## Adjusting the shear strain between [100] and [001] to set the mean nearest-neighbour distance of ZrCo2Si2 (I4/mmm)

The question here is which shear strain between [100] and [001] brings the mean nearest-neighbour distance of ZrCo2Si2 (I4/mmm) to 2.3531 Å within 0.0008 Å, and we address it with PBEsol in GPAW 26.7.0. Runs were possible at 0, +0.75, +1.5 and +2.25 % and at no other settings, which limits the question to these points.

At 0 %, the initial run gives 2.3555 Å. With the first run at a limit of the range and its value too high, the search could move in one direction only. It turned next to +0.75 %, and the result was 2.3513 Å. The target of 2.3531 Å falls between the results for 0 % and +0.75 %, and since no setting lies between these two, the search stops here without success. Of the pair, +0.75 % comes closest, at 2.3513 Å. A linear estimate between the two gives about +0.43 %.